The question is at which biaxial strain in the (001) plane the volume per atom of YCrO3 (Pnma) reaches 11.47 Å³, within 0.01 Å³. I answered it with calculations using MACE-MPA-0 in MACE. The available runs are at -1.5, -1, -0.5 and 0 %, and computing at any other setting was not possible.

A first run at −0.5 % yields 11.40 Å³. Here the physics helps: stretching a crystal usually gives it more volume. With the current value too low, the search moves to 0 %, giving 11.47 Å³. That meets the target: 0 % gives 11.47 Å³, after two runs.